Using PBE in VASP 6.6.1, we search for the strain along [100] under uniaxial stress that gives SrZnPdGe2 (I-4m2) a density of 6.482 g/cm³, within 0.008 g/cm³. The settings available for the runs were -1.5, 0, +1.5 and +3 %, and no others.

Starting with 0 %, we get 6.591 g/cm³. The value so far is too high. Since stretching a crystal usually lowers its density, the next setting should lie on the side that corrects this, so we try +3 %, which gives 6.485 g/cm³. That is close enough to the target of 6.482 g/cm³, and the search stops after two runs.